**Pressure required for a given change in volume per atom in Al4GaAsP4 (R3m)**

Calculations (PBEsol, the unnamed code) are used to find at which pressure the change in volume per atom of Al4GaAsP4 (R3m) equals −4.16 %, to within 0.30 %. Runs are possible only at the following settings: 2, 4, 6 and 8 GPa.

Run 1, at 8 GPa: −7.79 %.

The first run was made at an end of the available range and gave a value that was too low, so only settings on one side remain. 4 GPa was run next and gave −4.29 %. The value is within the tolerance, and the search was stopped here, after two runs.